The aim is a volume per atom of 10.11 Å³ for LaAlO3 (R-3c), within 0.04 Å³, by changing the biaxial strain in the (0001) plane. Each setting was calculated with PBEsol, using the unnamed code. One thing to be aware of is that the setting cannot be varied freely. Runs are possible at -4.5, -3, -1.5 and 0 % and at no other values.

The first run, at 0 %, gives 10.79 Å³. The current result is too high, and stretching a crystal usually gives it more volume. Putting those two together, the next setting to try was −3 %. It gave 10.31 Å³. If the value changed linearly, the target would be reached near −4.3 %. So the next run is at −4.5 %, the nearest setting available, giving 10.08 Å³. Since this is within the tolerance, the search is finished, with three runs in total.